Target band gap: a search across crystals of space group Pa-3

The aim of this search is a band gap of 2.59 eV within 0.10 eV among 12 crystals of space group Pa-3. The band gap of each candidate was calculated individually with r2SCAN+rVV10 in VASP 6.6.1.

The mean nearest-neighbour distance of each candidate is known from earlier calculations and is listed below.

```
candidate  mean nearest-neighbour distance (Å)
NiSe2                                    2.450
RuSe2                                    2.476
PdTe2                                    2.746
SnO2                                     2.082
N                                        1.106
WS2                                      2.416
Te2C                                     1.907
P                                        1.894
HfTe2                                    2.898
ReTe2                                    2.685
Se2C                                     1.696
VTe2                                     2.812
```

To choose among the candidates, I relied on earlier results for crystals of space group Pa-3: in these, the band gap is mostly smaller where the mean nearest-neighbour distance is larger. The band gap of ReTe2, the first candidate, is 0.00 eV. Because this is too low, I picked SnO2 next, with a smaller mean nearest-neighbour distance (2.082 Å). The calculation yields 1.61 eV. A straight line through the last two results puts the target at a mean nearest-neighbour distance of about 1.715 Å. Of the remaining candidates, Se2C comes nearest (1.696 Å), and it gives 2.60 eV. The search therefore ends here, with this crystal as the one sought.